### Tuning the strain normal to the plane of AlB2N3 (Cmc2_1) through the biaxial strain in the (010) plane

For AlB2N3 (Cmc2_1), the biaxial strain in the (010) plane is to be found at which the strain normal to the plane comes to 0.8 %, with a tolerance of 0.1 %. The runs are done with r2SCAN in VASP. No settings other than -1.6, -0.8, +0.8 and +1.6 % are accessible for the runs.

First, +0.8 % is tried. This gives -0.4 %. Because a crystal that is stretched in a plane usually gets thinner across it, a value that is too low indicates on which side the next setting should lie. The setting -0.8 % was taken and yielded 0.4 %. A straight line through the last two runs reaches the target at about -1.60 %. The nearest available setting, -1.6 %, gives 0.8 %. With this, the target of 0.8 % is met within the tolerance, and the search is ended.